At which pressure does the lattice parameter a of Cu (fcc) reach 3.5023 Å, within 0.0030 Å? I ran PBEsol calculations in VASP 6.6.1 to find out. The settings we could run are 0, 2.5, 5, 7.5 and 10 GPa. Nothing in between was computed.

At 0 GPa the result is 3.5661 Å. Pressure usually shortens the lattice parameters. Given that the value is too high, 5 GPa is the sensible next setting, and it gives 3.5329 Å. A linear estimate gives about 9.6 GPa. The closest available setting is 10 GPa, with 3.5039 Å. That is within the tolerance, so the search stops here.